Here we have 15 crystals of space group P-3m1, and we want the one whose elastic constant C13 is 228.47 GPa, within 6.00 GPa. We'll compute elastic constant C13 candidate by candidate with SevenNet-0 in SevenNet 0.13.0.

The table below collects the volume per atom of the candidates, as found in earlier calculations.

```
candidate,volume per atom (Å³)
GaMo4P2C,14.187
Mg2Au3,20.495
Ni3PtSi2,11.938
Y2O3,13.915
K2TiF6,15.612
Y2S3,23.504
Al2Co,13.672
HfTi2C3,11.060
Zr2VCN2,11.438
AlGaCu2Se4,23.096
LaSc2AlO6,13.341
In8Cu5Au3,20.630
Sc2InN3,11.875
Zr2HfCN2,12.390
TaAl4C4,11.563
```

For crystals of space group P-3m1, a larger volume per atom has mostly gone with a lower elastic constant C13 in earlier results, so that's a useful guide here.

1. Our first calculation is for Zr2HfCN2, and it gives 175.43 GPa.
2. Too low. Next is Zr2VCN2, whose volume per atom is smaller at 11.438 Å³, and it gives 229.85 GPa.

So this is the crystal we were looking for.